Which of 9 point defects in crystals that contain carbon has a defect formation energy of 4.65 eV, within 0.30 eV? Defect formation energy is calculated for one candidate at a time with r2SCAN in GPAW.

The outward shift of the neighbours of each candidate is known from earlier calculations:

```
candidate  crystal structure                                             defect  mean outward shift of neighbours (Å)
HfSiC2                   R3m                Si-on-Hf antisite, cell of 28 atoms                                 −0.18
Si5PbC6                   Pm          C vacancy (site 1 of 6), cell of 23 atoms                                  0.19
Si5SnC6                 P31m          C vacancy (site 2 of 3), cell of 35 atoms                                  0.02
SiC                 wurtzite                       Si vacancy, cell of 35 atoms                                  0.18
Si6GeC5                 Pmm2   C-on-Si antisite (site 2 of 4), cell of 48 atoms                                 −0.24
Si2Ge3C                 P3m1   C-on-Si antisite (site 1 of 2), cell of 24 atoms                                 −0.27
Ta2VC3                I4/mmm                       Ta vacancy, cell of 29 atoms                                  0.04
Si4GeC3                 Amm2                       Ge vacancy, cell of 31 atoms                                 −0.27
Si4SnC5                  I-4  Sn-on-C antisite (next to 4 Si), cell of 40 atoms                                  0.39
```

For point defects in crystals that contain carbon, earlier results indicate that the defect formation energy is mostly higher where the outward shift of the neighbours is larger. Candidates are selected accordingly. The Ge vacancy in Si4GeC3 is calculated first. Result: −0.84 eV. Too low. Next candidate with a larger outward shift of the neighbours: the Si vacancy in SiC (0.18 Å), result 7.26 eV. Fitting a straight line to the last two points gives an outward shift of the neighbours of about 0.04 Å. The Ta vacancy in Ta2VC3, at 0.04 Å, is the nearest match left. It yields 4.52 eV. The result matches 4.65 eV, so this crystal is the one sought. The search ends after three runs.